The minimum direct gap of crystals of space group P6_3/mmc and the search for a specified value

The task is to identify which of 9 crystals of space group P6_3/mmc has a minimum direct gap of 2.30 eV, within 0.06 eV. The minimum direct gap is calculated with r2SCAN in GPAW 26.7.0, one candidate at a time. Prior to these calculations, all structures were relaxed with PBE. The mean atomic mass of each candidate is already known and is listed below.

```
candidate  mean atomic mass (u)
Li3As                     23.94
K3Sb                      59.76
Rb3Bi                    116.35
ScN                       29.48
LiBC                       9.92
KNbSe2                    72.49
Na2S                      26.01
CsMgCl3                   52.71
Li3Sb                     35.65
```

For crystals of space group P6_3/mmc, earlier results indicate that the minimum direct gap is mostly smaller where the mean atomic mass is higher. This trend is used to choose the next candidate.

1. The search begins with Rb3Bi, which gives 0.26 eV.
2. This is too low, so a crystal with a lower mean atomic mass is taken next. The choice is KNbSe2, with a mean atomic mass of 72.49 u, and it gives 1.17 eV.
3. A straight line through the last two results puts the target at a mean atomic mass of about 18.03 u. Of the remaining candidates, Li3As comes closest, at 23.94 u, and gives 2.32 eV.

This crystal therefore meets the target of 2.30 eV, and the search concludes after three runs.